At which pressure does the minimum direct gap of BN (P6_3/mmc) reach 3.189 eV, to within 0.010 eV? Calculations with LDA (VWN) in FLEUR can answer that. Before these calculations, the crystal structures had been relaxed with rev-vdW-DF2. Not every setting is open to calculation. Runs can be carried out at 0, 0.5, 1 and 2 GPa only.

The first run, at 0.5 GPa, gives 3.336 eV. With the value too high and no direction yet known, the next calculation goes to 2 GPa. It returns 3.193 eV. That is within the tolerance, so the search ends after two runs.